Selecting from crystals of space group Cm by density

PET-MAD-S 1.6+D3(BJ) calculations in UPET 0.3.1, one candidate at a time, are used to find which of 12 crystals of space group Cm has a density of 6.469 g/cm³ to within 0.100 g/cm³. The table lists the mean atomic mass, known beforehand, for each candidate.

```
candidate     mean atomic mass (u)
Al2GaInN4                       37
MgZn5S6                         45
Al6Sb3AsP2                      55
Sc3GaN4                         33
Al3GaO6                         25
Al2In2BAs5                      67
Ga3In3Sb2As4                    91
GeSnSe2S2                       69
AlIn2As2P                       73
Si3GeSnC3                       39
TiPtSe2S2                       78
Bi2Sb2Te3S3                    114
```

The choice of candidates follows a trend seen earlier for crystals of space group Cm. Those with a higher mean atomic mass mostly have a higher density.

The search starts at Sc3GaN4, which gives a density of 4.263 g/cm³.

Too low. Ga3In3Sb2As4, whose mean atomic mass is 91 u, is higher in mean atomic mass and gives 5.594 g/cm³.

Below target. Next is Bi2Sb2Te3S3, with a higher mean atomic mass of 114 u: 6.409 g/cm³.

This crystal meets the target within the tolerance. The search stops here.